# Sb2Te3 (single layer): the biaxial strain in its plane that gives a wanted electron affinity

We searched for the biaxial strain in its plane that brings the electron affinity of Sb2Te3 (single layer) to 4.218 eV within 0.010 eV, using PBE+D3(BJ) in VASP. Runs are available only at -0.5, 0, +0.5 and +1 %.

The run at -0.5 % comes first and gives 4.058 eV.

Since the first run was already at an end of the range and came out too low, all remaining settings lie on one side. +0.5 % is next and gives 4.225 eV.

The result is within tolerance, which ends the search after two runs.